The aim here is to find the pressure at which PdO (P4_2/mmc) has a transverse speed of sound of 1.984 km/s, to within 0.020 km/s. The runs were done with PBEsol in VASP. Calculations are available only at the following settings: 0, 5, 10 and 15 GPa.

The search begins at 0 GPa, which gives 2.077 km/s. The first run sat at one end of the available settings and its value came out too high. That leaves only the settings on one side, so the next run uses 10 GPa, which gives 1.880 km/s. From the last two runs, a linear estimate places the target at about 4.7 GPa. At 5 GPa, the closest available setting, the result is 1.983 km/s. That is close enough to the target of 1.984 km/s, and the search ends.

For reference, here are the runs from this entry in the order in which they were done.

| pressure (GPa) | transverse speed of sound (km/s) |
|---|---|
| 0 | 2.077 |
| 10 | 1.880 |
| 5 | 1.983 |